What biaxial strain in the (001) plane puts the band gap of MgO (rock salt) at 6.25 eV? Within 0.02 eV is good enough. We try settings one by one with HSE06@PBE in GPAW. Structures first, then these numbers. The structures were relaxed with PBEsol. The choices are 0, +0.8, +1.6 and +2.4 %. Those are the only settings we can run.

We start at 0 %. That gives 6.52 eV. The first run used the extreme setting. Its value came out too high. That leaves one direction. We try +1.6 % and get 6.25 eV. This one is within the tolerance. So we are finished. It took two runs.